## Finding the share of Br replaced by Cl that gives Zn2CdHgP2Br2 (Pmm2) a set mean nearest-neighbour distance

We want the share of Br replaced by Cl at which the mean nearest-neighbour distance of Zn2CdHgP2Br2 (Pmm2) reaches 2.4062 Å, within 0.0020 Å. PBEsol calculations in GPAW answer this. Only a fixed set of settings is available: 0, 25, 50, 75 and 100 %.

We begin with 75 %. This gives 2.4010 Å. Too low. To find the direction we need a second point. At 100 % the result is 2.3949 Å. A straight line through the last two runs reaches the target at about 54 %. The nearest available setting is 50 %. It gives 2.4071 Å. This lies within the tolerance of the target, so the search ends.